The aim is to find the strain along [010] under uniaxial stress for which Al4GaInN6 (Cm) has a band gap of 2.335 eV, with a tolerance of 0.006 eV. Each run is a calculation with PBEsol in VASP. Keep in mind that runs exist for -2.25, -1.5, -0.75 and 0 % only.

The first run, at 0 %, gives 2.371 eV. The first run was made at an extreme setting, and the result was above the target. Only one side of the range is left to try. With -0.75 % the value is 2.334 eV. That is close enough to the target of 2.335 eV, and the search ends after two runs.